**A target minimum direct gap among crystals of three elements**

Which crystal, of 14 crystals of three elements, reaches a minimum direct gap of 2.563 eV, within 0.200 eV? Candidates are calculated singly with LDA in GPAW 26.7.0. Known values of the mean nearest-neighbour distance, from earlier calculations:

| candidate | mean nearest-neighbour distance (Å) |
|---|---|
| HfTiO4 (P-42_1m) | 1.96 |
| Al2CS (R3m) | 2.02 |
| Ga2HgSe4 (I-4) | 2.44 |
| KAlO2 (Fd-3m) | 2.12 |
| Zn6TeSe5 (R3) | 2.42 |
| Cs2ZnS2 (Ibam) | 2.76 |
| Zn3BeS4 (P3m1) | 2.21 |
| AlGaO3 (R32) | 1.90 |
| Ga4AsP3 (P-43m) | 2.37 |
| AlIn2Sb3 (I-4m2) | 2.71 |
| MgHgSe2 (P3m1) | 2.57 |
| NaYF4 (R-3m) | 2.21 |
| Al3InAs4 (Pm) | 2.45 |
| AgBiS2 (R-3m) | 2.71 |

Among crystals of three elements, a larger mean nearest-neighbour distance has mostly gone with a smaller minimum direct gap in earlier results. The choice follows this trend.

The search starts with AlIn2Sb3, which gives 0.298 eV.

The last result is too low. A smaller mean nearest-neighbour distance points to Ga4AsP3 (2.37 Å), which gives 1.177 eV.

That is too low, so the next candidate has a smaller mean nearest-neighbour distance: KAlO2, at 2.12 Å. It gives 2.867 eV.

The last result is too high. A larger mean nearest-neighbour distance points to Zn3BeS4 (2.21 Å), which gives 2.620 eV.

That matches 2.563 eV within the tolerance. The search stops after four runs.